## Crystals that contain tantalum: selection by Debye temperature

Calculations with SevenNet-l3i5 in SevenNet are made for one candidate at a time to find which of 10 crystals that contain tantalum has a Debye temperature of 245 K to within 9 K. Earlier calculations give the following values of mean nearest-neighbour distance for the candidates.

```
candidate,structure,mean nearest-neighbour distance (Å)
LaTaSi2O8,I-4m2,1.7522
Ta2Al3Rh,P6_3/mmc,2.6367
Ta6SnSb,Pm-3,2.7315
K2TaSbO6,Fm-3m,2.1700
Ba2TaGaO6,Fm-3m,2.1952
Ta3W3C2N,P3,2.1274
Sr2TaAlO6,P4/mcc,2.1138
TaCo4Mo,F-43m,2.4887
KLiTa2O6,Cmmm,2.1409
ScTaO4,Pc,1.9924
```

Guiding rule, from earlier results for crystals that contain tantalum: the mean nearest-neighbour distance and the Debye temperature mostly move in opposite directions, so a larger mean nearest-neighbour distance points to a lower Debye temperature.

Starting with Sr2TaAlO6, the calculated Debye temperature is 547 K.

Since the result is above target, Ta6SnSb is chosen for its larger mean nearest-neighbour distance of 2.7315 Å. It gives 244 K.

Ta6SnSb gives 244 K, which is within tolerance. The search is complete after two runs.